**Matching a target minimum direct gap within crystals of two elements**

The aim is to identify, among 9 crystals of two elements, a crystal with a minimum direct gap of 7.24 eV within 0.20 eV, calculating the minimum direct gap of one candidate after another with r2SCAN+D3(BJ) in VASP.

For each candidate the formation energy is already known from earlier calculations, and these values are collected in the following table.

```
candidate  structure  formation energy (eV/atom)
HgI           I4/mmm                      −0.479
MgSe2           Pa-3                      −1.017
CdSe        wurtzite                      −0.725
TiBr4           C2/c                      −1.563
WS3           P4/ncc                      −0.457
SnF4          I4/mmm                      −2.635
CO2             Pbcn                      −1.349
Al2O3           R-3c                      −3.420
Sb2O3          Fd-3m                      −1.487
```

For crystals of two elements, earlier calculations indicate that where the formation energy is higher, the minimum direct gap is mostly smaller. This trend steers the search.

First to be calculated is HgI, which comes out at 2.19 eV. Since the result lies below the target, the next candidate should have a lower formation energy. The crystal Al2O3, with −3.420 eV/atom, gives 7.29 eV. With this the result falls inside the tolerance, which identifies the crystal that was looked for.